Selecting a crystal with a target maximum atomic spin moment from crystals of the CsCl type

From 12 crystals of the CsCl type, a crystal with a maximum atomic spin moment of 3.748 μB, within 0.100 μB, was sought. Each candidate was calculated individually with PBEsol in CP2K. Earlier calculations had given the density of states near the Fermi level of every candidate. These values are collected in the following table.

| candidate | DOS within 0.2 eV of the Fermi level (states/eV per atom) |
|---|---|
| FePd | 1.40 |
| MnPd | 0.51 |
| MnAu | 0.56 |
| MnZn | 0.51 |
| GaFe | 1.16 |
| MnNi | 0.73 |
| CoSi | 0.80 |
| MnPt | 0.56 |
| MnHg | 0.75 |
| CoCu | 0.86 |
| FePt | 1.34 |
| RhRu | 1.97 |

Earlier results for crystals of the CsCl type showed that those with a higher density of states near the Fermi level mostly had a smaller maximum atomic spin moment. This guided the choice of candidates.

For CoCu, the first crystal calculated, the result was 1.500 μB. As the last result was too low, the search moved to a lower density of states near the Fermi level and took MnPd (0.51 states/eV per atom), giving 4.261 μB. As the last result was too high, the search moved to a higher density of states near the Fermi level and took MnNi (0.73 states/eV per atom), giving 3.699 μB. This matched the target of 3.748 μB within the tolerance, so this crystal was the one being looked for.